We want the density of CuAuSn2 (P-3m1) to come to 9.868 g/cm³, give or take 0.020 g/cm³, and we look for the biaxial strain in the (0001) plane that does this. Each run is a PBEsol calculation in VASP. Our choice is restricted to 0, +1, +2 and +3 %, because these are the only settings at which a run can be done.

The first run, at 0 %, gives 10.142 g/cm³. So far the result is too high. We know that stretching a crystal usually lowers its density, and this tells us which side to move to. The next setting is +2 %, and it gives 9.865 g/cm³. With this, we are within the tolerance of the target, and no further runs are needed. Interpolated between the runs, exactly 9.868 g/cm³ corresponds to about +1.98 %.